**The biaxial strain in the (0001) plane that gives GaCuO2 (P6_3/mmc) a chosen band gap**

At what biaxial strain in the (0001) plane does the band gap of GaCuO2 (P6_3/mmc) come to 2.296 eV, within a tolerance of 0.004 eV? Calculations with HSE06+D3(BJ) in VASP are used to find out. All structures were first relaxed with PBE, and the properties were then calculated on those geometries. For this question the available runs cover -1.5, -1, -0.5 and 0 % only.

The opening run is made at 0 % and comes out at 2.218 eV. The opening run sat at the end of the available range and fell short of the target. Only one direction is left to try, so -0.5 % follows, with a result of 2.247 eV. A straight line through the last two runs reaches the target at about -1.34 %. The nearest available setting is -1.5 %, which gives 2.298 eV. This meets the target of 2.296 eV within the tolerance, and the search is complete.